**Which of the crystals of space group Pa-3 has the wanted maximum zone-centre phonon frequency without LO shift**

Calculations in UPET 0.3.1 with PET-OMAD-S give the maximum zone-centre phonon frequency without LO shift of one candidate at a time. The search covers 9 crystals of space group Pa-3. The target is 194.1 cm⁻¹, within 9.0 cm⁻¹. We start from earlier calculations. They give the following volume per atom for the candidates.

| candidate | volume per atom (Å³) |
|---|---|
| RuSe2 | 17.24 |
| SnO2 | 11.12 |
| NiSe2 | 16.51 |
| MgTe2 | 28.55 |
| AuSb2 | 24.76 |
| RuS2 | 14.47 |
| PdSb2 | 22.53 |
| IrSe2 | 18.03 |
| RhTe2 | 22.35 |

Among crystals of space group Pa-3, a larger volume per atom mostly goes with a lower maximum zone-centre phonon frequency without LO shift. Earlier results show this. We use it to pick the next candidate.

1. First up: RuS2, with a maximum zone-centre phonon frequency without LO shift of 420.9 cm⁻¹.
2. Too high. We move to a larger volume per atom and pick PdSb2 (22.53 Å³). The result is 193.2 cm⁻¹.

Close enough. This is the crystal with a result near 194.1 cm⁻¹, and no more candidates are needed.